### Looking through crystals of two elements for the required density

I have 10 crystals of two elements to choose from, and I want one with a density of 6.054 g/cm³ within 0.500 g/cm³. I compute the density for one candidate at a time, with WC in GPAW 26.7.0. The following table lists the known mean atomic mass for each candidate.

```
candidate	structure	mean atomic mass (u)
ZrHg3	Cu3Au type	173.25
GaFe3	P6_3/mmc	59.31
SiGe	P3m1	50.36
HfC	P6_3/mmc	95.25
CaSi2	P4_132	32.08
SiSn	CsCl type	73.40
LiCl	CsCl type	21.20
FeCo	CsCl type	57.39
Au3Sn	Cu3Au type	177.41
ZrIr2	cubic Laves	158.55
```

I used a trend from earlier results for crystals of two elements. Those with a higher mean atomic mass mostly also have a higher density. The first candidate is SiGe, with a density of 3.900 g/cm³. The value is too low. So the next pick is SiSn, whose mean atomic mass is higher, at 73.40 u. It gives 5.881 g/cm³. This crystal is the one that matches the target of 6.054 g/cm³, so the search is complete.